One candidate at a time, PBE runs in GPAW look for a crystal among 15 crystals that contain bromine with a formation energy of −0.6161 eV/atom, within 0.0600 eV/atom. Earlier calculations give the volume per atom of each candidate:

```
candidate           structure  volume per atom (Å³)
CdBiS2Br                 C2/m                  26.0
Cd2BiBr                 P-6m2                  30.5
NaSnBr2F               P4/mmm                  31.9
RbGeIBr2               P4/mmm                  37.1
Na4BrN                  P-6m2                  23.0
K2Na2PBr                 P4mm                  31.7
Cs3HBr2                 P-6m2                  45.3
RbHgBr3      cubic perovskite                  36.1
Cu2Ag2BrCl3              Pmm2                  20.3
K6BrCl5                  P2/m                  32.9
Cs3Sb2Br9               P-3m1                  40.8
NaBiBr2F2                P4mm                  20.2
Au2BrCl                P4/mmm                  21.6
Rb2InAuBr6              Fm-3m                  34.3
Cs2IBr                 P4/mmm                  46.6
```

For crystals that contain bromine, earlier results suggest that the formation energy is mostly lower where the volume per atom is larger, so the choice follows the volume per atom. Rb2InAuBr6 comes first. Its formation energy is −1.1151 eV/atom. The result is too low. Next comes CdBiS2Br, whose volume per atom is smaller (26.0 Å³). It gives −0.6058 eV/atom. This is the crystal that was wanted, and the search ends.